At which pressure does the lattice parameter a of ZnSnO2 (P2_1/m) reach 4.54 Å, within 0.01 Å? We answer this with r2SCAN+D3(BJ) calculations in VASP 6.6.1. For this question, the workflow performs runs at 0, 5, 10 and 15 GPa and at no intermediate setting.

At 5 GPa, the first calculation yields 4.66 Å.

The value so far is too high. Since pressure usually shortens the lattice parameters, the search moves to 15 GPa, which gives 4.54 Å. The result matches the target of 4.54 Å within the tolerance, and the search stops after two runs.